Which of 12 crystals of four elements has a volume per atom of 11.846 Å³, within 0.100 Å³? We calculate the volume per atom one candidate at a time with RPBE in VASP 6.6.1.

Here are the candidates together with their known mean atomic mass.

| candidate | mean atomic mass (u) |
|---|---|
| YScAl2N4 (R3m) | 30 |
| Ta3Nb2VN6 (P3) | 72 |
| Cs2TaBiS6 (Fm-3m) | 85 |
| LuYIr6B4 (P6/mmm) | 122 |
| ZrHf2TiN4 (I-4m2) | 69 |
| LaAl2BiO6 (R32) | 50 |
| LaLuAl2O6 (R32) | 46 |
| Nb2Si2CN (P4mm) | 45 |
| Hf2TiNbN4 (I-4m2) | 69 |
| Zr2HfTiO8 (Immm) | 45 |
| InFe2BiO6 (R3) | 53 |
| ScAl2GaO6 (I-42m) | 26 |

We let earlier results for crystals of four elements guide the choice. In those, the ones with a higher mean atomic mass mostly have a larger volume per atom.

First up is Cs2TaBiS6. Its volume per atom is 29.849 Å³. Too high. We move to ScAl2GaO6, whose mean atomic mass is lower at 26 u, and get 9.883 Å³. The last two results, joined by a straight line, call for a mean atomic mass of about 32 u. We take YScAl2N4, the nearest remaining match at 30 u, and get 10.987 Å³. Since the result is below the target, we pick a crystal with a higher mean atomic mass, namely Nb2Si2CN (45 u). It gives 11.834 Å³. That is a hit: Nb2Si2CN gives 11.834 Å³, close enough to 11.846 Å³, found after four runs.